Among 13 crystals of three elements, one with a volume per atom of 27.573 Å³, within 0.600 Å³, is sought. The volume per atom is obtained with rev-vdW-DF2 in VASP, one candidate per run. Each candidate's mean atomic mass is known beforehand and is given in the table below.

| candidate | mean atomic mass (u) |
|---|---|
| Zr3HfO8 (P-4m2) | 48.3 |
| NaLi7O4 (Cm) | 11.3 |
| Ga2InSe3 (Cm) | 81.9 |
| MgSnTe2 (P-6m2) | 99.6 |
| Co2PBr (P3m1) | 57.2 |
| FeIBr (R3m) | 87.5 |
| MgZn3O4 (Cm) | 35.6 |
| ZnPb2Se3 (I4/mmm) | 119.4 |
| FeSnS3 (R3m) | 54.1 |
| Mn2PBr (P-6m2) | 55.2 |
| Pt3Te2Se4 (P-3m1) | 128.5 |
| SiPbC2 (P-6m2) | 64.8 |
| GaInP2 (P-4m2) | 61.6 |

In earlier results for crystals of three elements, the mean atomic mass and the volume per atom mostly rise together: a higher mean atomic mass comes with a larger volume per atom. This is used to select candidates.

For the first candidate, MgSnTe2, the volume per atom comes out as 39.685 Å³. The value exceeds the target, so the search moves to a lower mean atomic mass. Zr3HfO8, at 48.3 u, gives 11.233 Å³. Fitting a straight line to the last two points gives a target mean atomic mass near 77.8 u. Ga2InSe3, with 81.9 u, is the nearest candidate left and gives 26.524 Å³. Joining the two most recent results by a straight line indicates a mean atomic mass of about 84.2 u. Among those left, FeIBr (87.5 u) lies nearest and gives 27.163 Å³. The value falls inside the tolerance. This is the crystal the search was for.